# Selecting from crystals of three elements by formation energy

Among 11 crystals of three elements, we seek one with a formation energy of -1.2338 eV/atom (within 0.1000 eV/atom). Candidates are calculated singly, with PBEsol in VASP, until one meets this.

The candidates, with their known mean atomic mass, are listed in the following table.

```
candidate  structure  mean atomic mass (u)
Sc2GeSe         R-3m                 60.38
LaZnNi2     P6_3/mmc                 80.42
ZnGeP2         I-42d                 49.99
Li2CdAg        F-43m                 58.54
Ga4AsP3        P-43m                 55.84
YScO3           R-3c                 36.37
Ni2CuRu          R3m                 70.50
NbVN2           P3m1                 42.97
InCd2Pd        F-43m                111.52
VAl3O6           R-3                 22.79
Li5In3O4          Pm                 36.93
```

Within crystals of three elements, earlier calculations suggest that a higher mean atomic mass usually comes with a higher formation energy. That tendency guides which candidate is tried next. First, InCd2Pd is calculated, giving -0.1552 eV/atom. As the result lies above the target, the next choice is LaZnNi2, with a lower mean atomic mass of 80.42 u. It gives -0.3463 eV/atom. The result is above the target. We therefore move to a lower mean atomic mass and take Li2CdAg (58.54 u), which gives -0.2328 eV/atom. This goes against the rule of thumb: Li2CdAg lies further from the target than before. Mean atomic mass is therefore not all that matters, and we carry on. Since the value exceeds the target, the next candidate should have a lower mean atomic mass. This is Li5In3O4, at 36.93 u, which yields -1.2583 eV/atom. This is the crystal that was sought, so the search stops after four runs.